Using PBEsol in GPAW, we calculate the electron affinity of 12 films that contain sulfur one at a time until one reaches 4.12 eV, within 0.07 eV.

For each candidate, the table below lists the band gap obtained in earlier calculations.

| candidate | crystal structure | film | band gap (eV) |
|---|---|---|---|
| CdPbS2(10-10) | R-3m | 6.9 Å | 1.144 |
| Cu4Au2S3(001) | – | 8 Å, Au at the surface | 0.860 |
| ZnHgSeS(11-20) | R3m | 12.2 Å | 0.958 |
| MgCd3S4(010) | P2_1/m | 7.6 Å | 0.504 |
| LaAgSO(100) | P4/nmm | 8.1 Å | 1.208 |
| YS2(010) | C2/m | 8.5 Å | 1.745 |
| Cs2RbKS6(010) | Cm | 11.4 Å | 1.422 |
| AlGaS3(010) | Cm | 5.4 Å | 1.716 |
| Cd4Te2SeS(010) | Cm | 11.0 Å | 1.165 |
| LiSbS2(001) | C2/c | 5.5 Å | 0.684 |
| GaCuSeS(010) | Cc | 11.5 Å | 1.072 |
| InAgSeS(11-20) | R3m | 3.8 Å | 2.535 |

The choice of candidates is guided by earlier results for films that contain sulfur, in which a larger band gap usually came with a smaller electron affinity.

A first calculation on MgCd3S4(010) yields 4.70 eV.

Since the value is too high, we move to a crystal with a larger band gap, namely GaCuSeS(010) at 1.072 eV. Its result is 4.19 eV.

Since this result falls within the tolerance, this is the crystal that was sought, found after two runs.